At what biaxial strain in the (001) plane does the volume per atom of WMo (CsCl type) come to 16.17 Å³ within 0.02 Å³? I determined this with PET-MAD-S 1.6 calculations in UPET. The available runs cover -0.75, 0, +0.75 and +1.5 % and nothing in between.

The first run, at -0.75 %, gives 15.77 Å³. At this point the value was too low, and it is known that stretching a crystal usually gives it more volume. Following that, I tried +0.75 %, which gave 16.04 Å³.

By a linear estimate from the last two runs, the target lies near +1.47 %. I run the closest available setting, +1.5 %, and get 16.17 Å³. This lies close enough to the target of 16.17 Å³, and I stopped after three runs.

The table below gives every run, in the order in which I ran them.

```
strain (%)  volume per atom (Å³)
-0.75                      15.77
0.75                       16.04
1.5                        16.17
```